We look for a crystal with a volume per atom of 28.7 Å³ within 0.4 Å³ among 11 crystals that contain arsenic. Each candidate gets its own PBE+D3(BJ) calculation in GPAW.

The candidates and their known mean atomic masses:

| candidate | mean atomic mass (u) |
|---|---|
| Sc2Bi2As3I3 (C2/m) | 111 |
| VBiAs2Cl2 (P-6m2) | 80 |
| AlGa6InAs4P4 (P1) | 61 |
| BiAsN2F2 (C2/c) | 58 |
| AlB5As6 (P-62m) | 44 |
| GaIn2As2P (P3m1) | 80 |
| SbAsTe2Se (R3m) | 106 |
| NbSbAs2Cl2 (P-6m2) | 73 |
| SbAsI6 (R3) | 120 |
| In2AsP (P3m1) | 84 |
| SbAsP2Cl2 (P-6m2) | 55 |

Earlier results for crystals that contain arsenic show that those with a higher mean atomic mass mostly have a larger volume per atom. We use this to guide the choice.

1. A first calculation for BiAsN2F2 yields 15.4 Å³.
2. We need a higher mean atomic mass and take Sc2Bi2As3I3, with 111 u. It returns 29.0 Å³.

The result satisfies the target 28.7 Å³, so the search ends here. It takes two runs.